**Finding the pressure at which GaMo3 (Pm-3n) reaches a target volume per atom**

The task is to find the pressure at which GaMo3 (Pm-3n) has a volume per atom of 15.009 Å³, to within 0.010 Å³. Calculations with PBE, performed in GPAW, provide the answer. The setup permits calculations at 0, 1.5, 3 and 4.5 GPa, and no other values can be chosen.

Starting at 0 GPa, the value comes out as 15.294 Å³.

Because the current value is too high and pressure lowers the volume per atom, the setting is moved accordingly. The run at 1.5 GPa gives 15.194 Å³.

A linear estimate from the last two runs places the target near 4.3 GPa. We therefore run at 4.5 GPa, the closest setting available, and obtain 15.005 Å³.

With this value the target of 15.009 Å³ is met within the tolerance, and the search is finished.